Search among 10 crystals of space group Cm for a volume per atom of 17.8 Å³, within 0.6 Å³. Method: r2SCAN+D3(BJ) in the unnamed code, one candidate per run.

The mean atomic mass of each candidate is already known:

| candidate | mean atomic mass (u) |
|---|---|
| ZrHf2TeSeS4 | 87.00 |
| WMo2S6 | 63.12 |
| ZrTi3Se4S4 | 56.58 |
| Ga3Tl3TeSe5 | 112.06 |
| NaTi2HO5 | 22.19 |
| AlInSe2 | 74.94 |
| Si2Sn | 58.29 |
| BiSb3Te2Se4 | 114.53 |
| Bi5SbTe9 | 154.34 |
| HfTiV2Si8 | 46.08 |

Among crystals of space group Cm, a higher mean atomic mass mostly goes with a larger volume per atom, according to earlier results. The search uses this. First candidate: HfTiV2Si8. Its volume per atom is 13.7 Å³. The value is too low. WMo2S6, with a higher mean atomic mass of 63.12 u, comes next and gives 17.9 Å³. This crystal matches the target of 17.8 Å³. The search ends after two runs.